Calculations with PET-MAD-S 1.6 in UPET 0.3.1 are carried out at several values of the thickness of a film with (110) faces until the surface energy of ScN (rock salt) lies within 0.008 J/m² of 3.047 J/m². Only the settings 4.7, 7.9, 11.1 and 14.2 Å may be used for the runs.

Starting at 7.9 Å, one obtains 3.139 J/m². The value exceeds the target. As one run does not reveal the direction, 4.7 Å is tried next, giving 3.350 J/m².

The previous step led away from the target. Reversing direction, a run at 11.1 Å yields 3.068 J/m². The previous step moved towards the target without reaching it. Continuing to 14.2 Å yields 3.049 J/m². The result meets the target within the tolerance, and the search stops here, after four runs.